The aim is the pressure at which NbAsP (Cm) has a lattice parameter c of 13.1604 Å, to within 0.0200 Å. Calculations use PBEsol in VASP 6.6.1. Only the settings 0, 4, 8 and 12 GPa are available for calculation, and no values in between can be run.

The search begins at 0 GPa, with a result of 13.3868 Å. It is known that pressure usually shortens the lattice parameters. Because the current value is too high, the next run used 8 GPa and obtained 13.1730 Å. Since the result is within the tolerance, the search ends.